One candidate at a time, MACE-MPA-0 runs in MACE look for a crystal among 13 crystals that contain titanium with a formation energy of -3.0992 eV/atom, within 0.1000 eV/atom. Earlier calculations already provide the mean nearest-neighbour distances of the candidates, shown here:

```
candidate,structure,mean nearest-neighbour distance (Å)
ZrTiO4,P2_1,1.9970
Ba2HfTiO6,Amm2,2.1436
HfTiSiSnO8,Pmmm,1.9537
BaHfTi2O6,P4/mmm,2.0932
TiNb7N8,Pmmm,2.1827
TiGe,P6_3/mmc,2.5282
TiMo5,P2/m,2.7165
K2TiSb2S6,P-3,2.6397
TiO2,P3_121,1.8276
TiSiO4,Pmc2_1,1.6922
ZrHfTiSiO8,I-4,1.8312
SrZrTiPbO6,Pmm2,2.0707
Ce2TiO6,P-3m1,2.1880
```

Earlier results for crystals that contain titanium show that a larger mean nearest-neighbour distance mostly goes with a higher formation energy, which guides the choice.

The first candidate, TiNb7N8, gives -1.0431 eV/atom. This is too high. The next candidate should have a smaller mean nearest-neighbour distance. TiSiO4, at 1.6922 Å, gives -3.0512 eV/atom. That matches the target of -3.0992 eV/atom, so this is the crystal sought, found after two runs.